The question is which of 11 crystals with the zinc-blende structure has a density of states near the Fermi level of 1.147 states/eV per atom, within 0.030 states/eV per atom. The density of states near the Fermi level is calculated with rSCAN in GPAW 26.7.0, for one candidate at a time. Earlier calculations give the mean nearest-neighbour distance for every candidate. They are listed below.

```
candidate,mean nearest-neighbour distance (Å)
BiSb,3.08
WN,2.01
GePb,2.75
CuO,1.94
GeSn,2.65
CoSi,2.19
PtGe,2.41
GaGe,2.48
NiO,1.92
InGe,2.66
GaBi,2.75
```

Among crystals with the zinc-blende structure, the mean nearest-neighbour distance and the density of states near the Fermi level mostly move in opposite directions. So a larger mean nearest-neighbour distance points to a lower density of states near the Fermi level. This guides the next choice.

GeSn is the first candidate. Its density of states near the Fermi level is 0.014 states/eV per atom. The result is too low. The next candidate is CuO, with a smaller mean nearest-neighbour distance of 1.94 Å. It gives 1.134 states/eV per atom. This crystal fits. Two runs were made in all.